Finding the strain along [11-20] under uniaxial stress that gives FeBr2 (CdI2 type) a chosen volume per atom

We want the volume per atom of FeBr2 (CdI2 type) to come to 24.450 Å³, give or take 0.020 Å³, by changing the strain along [11-20] under uniaxial stress. Each run is a calculation with rev-vdW-DF2 in VASP. Only the following settings are available for runs: -2, -1, 0, +1 and +2 %.

Starting at 0 %, we find 24.213 Å³. Here stretching a crystal usually gives it more volume. With the value so far too low, that places the next run at +1 %, and the result there is 24.331 Å³.

Drawing a straight line through the last two results, we expect the target near +2.0 %. We run at +2 %, the closest setting available, and obtain 24.444 Å³. That is within the tolerance, and the search is complete.